Effective hole mass across crystals that contain indium

The question is which of 11 crystals that contain indium has an effective hole mass of 0.44 mₑ, within 0.02 mₑ. I calculated the effective hole mass for one candidate at a time, with r2SCAN in VASP. Here is the minimum direct gap of each candidate, taken from earlier calculations.

```
candidate          minimum direct gap (eV)
In4As3P (I-42m)                       0.31
InAlN2 (Pmc2_1)                       1.80
Al3GaIn4N8 (P3m1)                     0.91
GaIn3N4 (Pm)                          0.36
Zn2Al3InO8 (R-3m)                     3.62
Al2GaInS6 (P-6m2)                     0.71
Sc3In2N5 (R3m)                        1.38
GaIn4BP6 (Cm)                         0.73
ScAlIn2N4 (P2/m)                      1.92
Sc3In4BN8 (P3m1)                      0.66
AlGaIn4N6 (P3)                        0.80
```

Among crystals that contain indium, a larger minimum direct gap mostly goes with a larger effective hole mass. That is what earlier results show. It guided my choice here.

The search began with Sc3In2N5. That gives 0.51 mₑ. The value is too high. Next came Al3GaIn4N8, with a smaller minimum direct gap of 0.91 eV. That gives 0.44 mₑ. That settles it, after two runs in total.